# Setting the in-plane stress of ScTaPb2O6 (Amm2) by adjusting the biaxial strain in the (001) plane

The question here is at which biaxial strain in the (001) plane the in-plane stress of ScTaPb2O6 (Amm2) reaches −5.467 GPa, to within 0.500 GPa. We answer it with PBE calculations in the unnamed code. We can run calculations at -2, -1, +1 and +2 % and at no other settings.

We start at +2 %, which gives 4.540 GPa. So far the result is too high, and we know that more stretching needs more tensile stress. That points to +1 % as the next setting. It gives 2.365 GPa.

On a straight line through the two most recent points, the target would be met at about −2.6 %. The closest available setting, −2 %, gives −5.280 GPa. The result lies within the tolerance, which ends the search after three runs.

Here is the full list of runs from this section, in the order they were run.

\begin{tabular}{lr}
\hline
strain (\%) & in-plane stress (GPa) \\
\hline
2 & 4.540 \\
1 & 2.365 \\
-2 & -5.280 \\
\hline
\end{tabular}